### Locating the shear strain between [11-20] and [1-100] at which MoS2 (P6_3/mmc) attains a given mean nearest-neighbour distance

Using VASP 6.6.1 with PBE+D3(BJ), we determine the shear strain between [11-20] and [1-100] at which the mean nearest-neighbour distance of MoS2 (P6_3/mmc) comes to 2.3930 Å, allowing a tolerance of 0.0008 Å. Runs are limited to 0, +1.5, +3 and +4.5 %, and no intermediate settings are available.

We begin at 0 %, which gives 2.3986 Å. A value that is too high at the outermost setting leaves only one direction for the search. The next run therefore used +3 %, and the value obtained was 2.3874 Å. A straight line through the last two runs reaches the target at about +1.5 %. The nearest available setting is +1.5 %, which gives 2.3930 Å. This agrees with the target of 2.3930 Å within the tolerance, and the search ends after three runs.

A summary of these runs, in the order in which they were performed, is given in the following table.

| strain (%) | mean nearest-neighbour distance (Å) |
|---|---|
| 0 | 2.3986 |
| 3 | 2.3874 |
| 1.5 | 2.3930 |